For TiO2 (I4_1/amd), the strain along [001] under uniaxial stress is sought at which the mean nearest-neighbour distance equals 1.9349 Å within a tolerance of 0.0005 Å. The mean nearest-neighbour distance is calculated with PBEsol using VASP. Calculations are available only at -2.4, -1.2, 0, +1.2 and +2.4 %.

Initially, a run is made at +2.4 %. It returns 1.9253 Å. A value that is too low at the very edge of the range leaves only one direction open. Accordingly, +1.2 % is tried next, with a result of 1.9276 Å. A straight line through the last two runs reaches the target at about -2.6 %. The nearest available setting lies at -2.4 %, where the result is 1.9346 Å. The value is thus close enough to the target of 1.9349 Å, and the search concludes.